### Searching crystals of space group P2/m that contain platinum for a target minimum optical phonon frequency

We search 8 crystals of space group P2/m that contain platinum for a minimum optical phonon frequency of 58.13 cm⁻¹ within 2.00 cm⁻¹, running PET-OMAD-S in UPET for one candidate after another. Known values of mean nearest-neighbour distance from earlier calculations are collected here for all candidates.

```
candidate  mean nearest-neighbour distance (Å)
Zn3Pt4Ge3                               2.5090
PtSnS4                                  2.4032
PtSnO4                                  2.0052
Cu3PtSn4                                2.6077
Al2CuPt                                 2.6075
Zn3Ga3Pt4                               2.5144
PtSnTe4                                 2.7867
Zn3Pt4Sn3                               2.5978
```

Earlier results for crystals of space group P2/m that contain platinum show that those with a larger mean nearest-neighbour distance mostly have a lower minimum optical phonon frequency. This guides the choice of the next candidate.

The search begins with Zn3Pt4Ge3, whose minimum optical phonon frequency is 63.63 cm⁻¹. The result is above the target. We move to a larger mean nearest-neighbour distance and try Zn3Ga3Pt4 (2.5144 Å), which gives 57.67 cm⁻¹. The search ends with Zn3Ga3Pt4, at 57.67 cm⁻¹ against a target of 58.13 cm⁻¹, after two runs.